I wanted to know at which biaxial strain in the (001) plane the mean nearest-neighbour distance of Sr2MgCd3Bi2Sb2 (Cm) would come to 2.973 Å, within 0.001 Å. This was worked out with PBEsol calculations in the unnamed plane-wave code. Calculations could be done only for the settings -1.6, -0.8, 0, +0.8 and +1.6 %, and no values between or beyond these were available.

A first run was made at +1.6 %. It gave 2.997 Å. At this point the value was too high. From physics, stretching a crystal usually moves its atoms apart. Following this, 0 % was run next and gave 2.985 Å. A linear estimate from the last two runs put the target at about -1.60 %. The closest setting available was -1.6 %, and the run there gave 2.973 Å. This was within the tolerance of the target, so the search ended.